The question is which of 14 crystals that contain antimony has a minimum direct gap of 1.543 eV, within 0.200 eV. The minimum direct gap is calculated with HSE06@PBE in GPAW, one candidate at a time. Each crystal structure was first relaxed with PBE+D3(BJ). The present values were calculated afterwards.

For each candidate, the mean atomic mass is already known. It is given below.

\begin{tabular}{lrr}
\hline
candidate & structure & mean atomic mass (u) \\
\hline
BiSbS3 & Pnma & 85 \\
BiSbTeSe2 & R3m & 123 \\
SbOF & Pna2\_1 & 52 \\
Bi3SbTe5Se & Cm & 147 \\
Sb2Te2S & R3m & 106 \\
Sb2S3 & P-3m1 & 68 \\
GaSbI3Cl3 & P3 & 85 \\
Bi3SbTe3S3 & Pm & 123 \\
HfSb2H2O6 & P-3m1 & 47 \\
SbBr3 & R-3 & 90 \\
Bi3SbTe4Se2 & Pm & 142 \\
Ga2SbBr & Cm & 85 \\
AlB5Sb3N3 & C2 & 41 \\
BiSb3Te2Se4 & Pm & 115 \\
\hline
\end{tabular}

Earlier results cover crystals that contain antimony. Within this group, the minimum direct gap is mostly smaller when the mean atomic mass is higher. This trend guides the next choice.

Run 1: HfSb2H2O6. Result: 4.724 eV.

The last result is too high. A crystal with a higher mean atomic mass is next. This is BiSb3Te2Se4, with a mean atomic mass of 115 u. It gives 0.608 eV.

A straight line through the last two results puts the target at a mean atomic mass of about 100 u. Among those left, Sb2Te2S comes nearest, at 106 u. It gives 0.645 eV.

Since the value is too low, BiSbS3 follows. Its mean atomic mass of 85 u is lower. The calculation gives 1.677 eV.

The condition is fulfilled by this crystal. No further candidates are examined.